Our question concerns PtTeSe (P3m1): for which strain along [11-20] under uniaxial stress is its volume per atom equal to 21.774 Å³, within a tolerance of 0.010 Å³? We answer it by calculation, using VASP 6.6.1 with PBEsol. The calculations can be carried out only at the following settings: -2.4, -1.2, 0, +1.2 and +2.4 %.

We begin at 0 % and obtain 21.833 Å³. Our result is too high, and we use what is known to decide the next step. As stretching a crystal usually gives it more volume, the appropriate setting is -2.4 %. With it we obtain 21.732 Å³. The last two runs define a straight line, which crosses the target at approximately -1.4 %. At the nearest available setting, -1.2 %, we obtain 21.774 Å³. The value agrees with the target of 21.774 Å³ within the tolerance, which concludes the search after three runs.